Search over biaxial strain in the (0001) plane for a prescribed mean nearest-neighbour distance in Al2SeS (R3m)

Target: a mean nearest-neighbour distance of 2.370 Å (tolerance 0.002 Å) for Al2SeS (R3m), adjusted through the biaxial strain in the (0001) plane. Method: PBE+D4, CP2K. Within this data set, the setting takes the values -1.2, 0, +1.2 and +2.4 % only.

The initial calculation at +2.4 % yields 2.410 Å. The result is too high. The side of the next step is fixed by the fact that stretching a crystal usually moves its atoms apart, and the run at 0 % gave 2.384 Å. A linear estimate based on the last two runs gives about -1.3 %. Of the available settings, -1.2 % is closest. It yields 2.371 Å. This value lies within the tolerance of the target, and the search stops here.

The following table lists all runs in chronological order.

| strain (%) | mean nearest-neighbour distance (Å) |
|---|---|
| 2.4 | 2.410 |
| 0 | 2.384 |
| -1.2 | 2.371 |